The minimum direct gap of crystals that contain sulfur: locating a crystal with a wanted value

Here it is shown how one of 13 crystals that contain sulfur can be found with a minimum direct gap within 0.1 eV of 4.0 eV. Each calculation is made with r2SCAN+D3(BJ) in GPAW and covers a single candidate.

Each candidate has a known mean atomic mass, and these values are listed in the following table.

```
candidate,structure,mean atomic mass (u)
InS,P-6m2,73.44
ZrSnS4,P-3m1,56.36
In2SeS,Cm,85.17
SnSeS,R3m,76.58
TiSn3Se4S4,P-3m1,70.68
CdSnS2,R3m,73.81
ZnS,NiAs type,48.72
Na2S,rutile,26.01
ZrHf2Se2S4,C2/m,81.60
HS,P4_12_12,16.53
CdS,zinc blende,72.23
AgBiSCl2,Cmcm,83.96
SiS2,Ibam,30.74
```

From earlier results it is known that, for crystals that contain sulfur, the minimum direct gap is mostly smaller when the mean atomic mass is higher. This rule, which is limited to crystals that contain sulfur, is followed here. The search is started with CdSnS2. Its minimum direct gap comes out as 1.0 eV. The value is too low. The next candidate is therefore HS, whose mean atomic mass of 16.53 u is lower, and 4.0 eV is found for it. The target, 4.0 eV, is met within the tolerance, so the search ends with this crystal after two runs.